**Adjusting biaxial strain in the (100) plane to reach a set in-plane stress for SrTiSnPbO6 (I-4)**

Task: find the biaxial strain in the (100) plane at which the in-plane stress of SrTiSnPbO6 (I-4) reaches -5.6 GPa, within 0.5 GPa. Calculations use LDA in GPAW. No settings other than -1.5, -0.75, +0.75 and +1.5 % can be run.

At -0.75 %, the first calculation yields -2.6 GPa. Status: the value is too high. It is known that more stretching needs more tensile stress. Setting -1.5 % lies on the side this indicates, and its result is -5.4 GPa. This agrees with the target within tolerance, which ends the search.